We look for the biaxial strain in the (001) plane at which Cu3AgAs4S4 (Pm) has a density of 5.055 g/cm³, within 0.009 g/cm³, using PBEsol in GPAW 26.7.0. The set of possible settings is limited to -3, -2, -1 and 0 %.

At −3 %, the first result is 5.236 g/cm³. The current result is too high. We know that stretching a crystal usually lowers its density, so we move to −1 %, and the value there is 5.116 g/cm³. A linear estimate from the last two runs puts the target near 0.0 %. We run at 0 %, the closest setting available, and get 5.056 g/cm³. That is close enough to the target of 5.055 g/cm³, and the search stops.